This search covered 15 crystals of space group R3m that contain carbon and sought a Fermi velocity of 8.35 ×10⁵ m/s, within 0.20 ×10⁵ m/s. Each candidate was calculated individually with SCAN using VASP. Structural relaxation had been performed beforehand with PBEsol. For all candidates, the mean atomic mass was available beforehand and is listed below.

```json
[
  {"candidate": "TiWCN", "mean atomic mass (u)": 64},
  {"candidate": "TaSiC2", "mean atomic mass (u)": 58},
  {"candidate": "Si2GeC", "mean atomic mass (u)": 35},
  {"candidate": "TiTaCN", "mean atomic mass (u)": 64},
  {"candidate": "TiVCN", "mean atomic mass (u)": 31},
  {"candidate": "TiNbSiC", "mean atomic mass (u)": 45},
  {"candidate": "ZrNbSiC", "mean atomic mass (u)": 56},
  {"candidate": "ZrHfCN", "mean atomic mass (u)": 74},
  {"candidate": "TiCrCN", "mean atomic mass (u)": 31},
  {"candidate": "NbSiC2", "mean atomic mass (u)": 36},
  {"candidate": "ZrTaCN", "mean atomic mass (u)": 75},
  {"candidate": "TiNbCN", "mean atomic mass (u)": 42},
  {"candidate": "TaCrCN", "mean atomic mass (u)": 65},
  {"candidate": "TaVCN", "mean atomic mass (u)": 64},
  {"candidate": "GePb2C", "mean atomic mass (u)": 125}
]
```

Earlier results for crystals of space group R3m that contain carbon showed that those with a higher mean atomic mass mostly had a higher Fermi velocity. This trend guided the choice of candidates.

1. The search started with TiCrCN and obtained 4.00 ×10⁵ m/s.
2. The value lay below the target, and the search moved to a higher mean atomic mass. The candidate ZrTaCN, with a mean atomic mass of 75 u, gave 7.88 ×10⁵ m/s.
3. The result fell short of the target, so a candidate with a higher mean atomic mass was calculated next. For GePb2C, with 125 u, the result was 8.46 ×10⁵ m/s.

The candidate GePb2C met the target of 8.35 ×10⁵ m/s with 8.46 ×10⁵ m/s, after three runs.